The question here is at which biaxial strain in the (0001) plane the minimum direct gap of Al2Ga6AsP7 (P3m1) reaches 1.49 eV, within 0.02 eV. Calculations with rSCAN in GPAW 26.7.0 are used to answer it. All structures were first relaxed with r2SCAN and then used as they were. Calculations are available only at the following settings: 0, +0.75, +1.5 and +2.25 %.

We begin at +0.75 % and obtain 1.60 eV. Being above the target, this result calls for a second run to find the trend. At 0 % we obtain 1.73 eV. Following a straight line through the previous two results leads to about +1.38 %, so the next run is at +1.5 %. It gives 1.49 eV. This is close enough to 1.49 eV to end the search, which took three runs in total.